To find the pressure at which KYS2 (R-3m) attains a volume per atom of 25.5 Å³, within 0.1 Å³, we performed a series of RPBE calculations with VASP 6.6.1. Since runs are possible only at 0, 1, 2 and 3 GPa, the answer is restricted to these values.

Starting at 0 GPa, we obtain 27.3 Å³. It is known that pressure lowers the volume per atom. As the current result was too high, this pointed to 1 GPa as the next setting, and the run there gave 26.6 Å³.

From a linear estimate through the previous two runs, the target should lie at about 2.6 GPa. The closest setting that can be used is 3 GPa, and it gives 25.5 Å³. The result is thus within the tolerance, and the search concluded after three runs in total.